Among 14 crystals that contain germanium, a crystal with a minimum direct gap of 5.2 eV (tolerance 0.2 eV) was sought. Each candidate was calculated in turn with LAK in VASP 6.6.1. Structural relaxation had been done separately, with r2SCAN. Known values of the mean atomic mass for the candidates are tabulated below.

\begin{tabular}{lrr}
\hline
candidate & structure & mean atomic mass (u) \\
\hline
BaHgGeSe4 & Ama2 & 104 \\
Si5GeP8 & Pm & 33 \\
CdGeO3 & R-3c & 47 \\
Ge2BiSbTe5 & Cm & 124 \\
SiGeP2O & P2\_1 & 36 \\
HfSiGe2Sn4O16 & Fmmm & 45 \\
TiSi2GeO8 & Pm & 25 \\
ZnCu2GeSe4 & I-42m & 73 \\
Si5GeN8 & Cc & 23 \\
ZnCu2GeTe4 & I-4 & 97 \\
Ge2Sb2S5 & Cm & 61 \\
Al4GeO8 & C2/m & 24 \\
HfSi2GeO8 & Pm & 36 \\
LiInGe & half-Heusler & 65 \\
\hline
\end{tabular}

Earlier results for crystals that contain germanium showed that those with a higher mean atomic mass mostly had a smaller minimum direct gap. This trend was used to choose the next candidate. A first calculation for LiInGe returned 0.3 eV. To bring the value up, a lower mean atomic mass was needed. Al4GeO8, at 24 u, was calculated and returned 5.1 eV. The requirement was met, and no further crystals were examined.